## Finding the biaxial strain in the (0001) plane for a set volume per atom in TiFeO3 (R3c)

Here, PBEsol calculations in VASP 6.6.1 locate the biaxial strain in the (0001) plane that gives TiFeO3 (R3c) a volume per atom of 10.320 Å³ to within 0.010 Å³. Only the settings 0, +0.75, +1.5 and +2.25 % are available for this search.

Starting at +0.75 %, the calculation gives 10.178 Å³. So far the result is too low, and stretching a crystal usually gives it more volume. The next run therefore uses +1.5 % and yields 10.248 Å³. A straight line through the two latest results meets the target near +2.27 %. The closest available setting is +2.25 %, which gives 10.320 Å³. The value falls within the tolerance of the target, which ends the search.

The table that follows collects the runs described above in chronological order.

```
strain (%)  volume per atom (Å³)
0.75                      10.178
1.5                       10.248
2.25                      10.320
```